At which pressure does MgZn2SnO4 (C2/m) attain a band gap of 0.80 eV, within a tolerance of 0.03 eV? Calculations with revPBE+U in VASP are used to answer this. All calculations were performed on structures that had been relaxed beforehand with r2SCAN. Calculations are available only at the following settings: 0, 4, 8 and 12 GPa.

A first calculation is carried out at 0 GPa. It gives 1.03 eV. With the first run placed at the limit of the range and its value above the target, the choice of direction is fixed. The workflow proceeds to 8 GPa, for which the result is 0.64 eV. Fitting a straight line to the two most recent runs gives an estimate of about 4.7 GPa. The nearest setting that can be used is 4 GPa, where the result is 0.82 eV. The result matches the target within the tolerance, and the workflow stops after three runs.